The task is to find the pressure for which the transverse speed of sound of BP (zinc blende) equals 7.426 km/s, allowing 0.005 km/s. Runs are done with PBEsol in VASP. We are restricted to 0, 5, 10 and 20 GPa. Any other setting cannot be run.

Run 1, at 0 GPa, gives 7.380 km/s. A value below the target at the end of the range leaves only one direction open. The run with 5 GPa comes next and gives 7.415 km/s. Not there yet, though the trend is right. The run at 10 GPa gives 7.440 km/s. Search ended without a match. The target (7.426 km/s) falls between the results for 5 GPa and 10 GPa, which are adjacent settings, yet both are outside tolerance. 5 GPa comes nearest with 7.415 km/s. Linear interpolation puts the target at roughly 7.2 GPa.